A maximum instantaneous d-shell moment of 1.6 μB, to within 0.1 μB, is sought among 12 crystals of space group I4/mmm that contain iron. One candidate at a time is calculated with PBEsol+DMFT in w2dynamics 1.1.5 on the bands of Quantum ESPRESSO 7.5. Prior to these calculations, all structures were relaxed using PBEsol. DMFT describes the paramagnet at 600 K. In the following table, the maximum lasting d-shell moment known from earlier calculations is shown for each candidate.

| candidate | max. lasting moment of a d shell (μB) |
|---|---|
| FeP | 1.1 |
| Fe2CoPt | 2.1 |
| Al3Fe2 | 0.3 |
| FeO | 3.8 |
| Fe2CoNi | 1.9 |
| Fe2Ni5Pd | 2.6 |
| Sr2Fe2Se2OF2 | 3.8 |
| Fe2CoPd | 2.3 |
| Fe3Co5 | 1.6 |
| Al3Fe4 | 1.3 |
| FeCo8 | 1.7 |
| Fe2NiPd5 | 2.9 |

Among crystals of space group I4/mmm that contain iron, those with a larger maximum lasting d-shell moment have mostly been found to have a larger maximum instantaneous d-shell moment as well. The choice is guided accordingly.

For Fe2CoPd, the first candidate, a maximum instantaneous d-shell moment of 2.6 μB is calculated. Since the result is too high, a smaller maximum lasting d-shell moment is required. The candidate FeP (1.1 μB) gives 2.0 μB. A straight line through the last two results puts the target at a maximum lasting d-shell moment of about 0.3 μB. Of the candidates left, Al3Fe2 comes nearest, at 0.3 μB. It gives 1.6 μB. This crystal is accordingly taken as the one that was looked for, and no further crystals are examined.